# Tuning the lattice parameter a of La2InAgSb4 (P-4m2) by pressure

The question is: what pressure brings the lattice parameter a of La2InAgSb4 (P-4m2) to 4.36 Å, to within 0.01 Å? The calculations use PET-MAD-S 1.6 in UPET 0.3.1. The available settings are 0, 1.5, 3 and 6 GPa. Values between them cannot be run.

Run 1 is at 0 GPa and gives 4.47 Å.
At this point the result is too high. It is known that pressure usually shortens the lattice parameters. Applying this, the next setting is 3 GPa, and the run gives 4.41 Å.
A straight line through the last two runs reaches the target at about 5.5 GPa. The nearest available setting is 6 GPa, and it gives 4.37 Å.
This lies within the tolerance around the target, and the search is complete after three runs.